Which of 11 crystals of two elements has a Young's modulus of 396.86 GPa, within 4.00 GPa? The Young's modulus is calculated with PBE+D4 in CP2K, one candidate at a time. The following values of volume per atom come from earlier calculations on the candidates.

| candidate | volume per atom (Å³) |
|---|---|
| As2Se3 (C2/m) | 23.069 |
| Li2Se (antifluorite) | 17.463 |
| CdTe (zinc blende) | 35.145 |
| BaSr (CsCl type) | 59.861 |
| InN (zinc blende) | 15.926 |
| SiC (R-3m) | 10.854 |
| MgCl2 (CdI2 type) | 22.193 |
| InP (rock salt) | 20.605 |
| LaP (rock salt) | 27.125 |
| MgTe (rock salt) | 26.215 |
| CuI (wurtzite) | 27.608 |

Within crystals of two elements, earlier data link a larger volume per atom with a lower Young's modulus in most cases. This guides the choice, and the rule is not applied beyond crystals of two elements.

Starting with As2Se3, the calculated Young's modulus is 60.23 GPa.

This is too low, so a crystal with a smaller volume per atom is next: SiC, with 10.854 Å³. It gives 398.14 GPa.

This crystal is the one that was looked for. No further candidates are checked.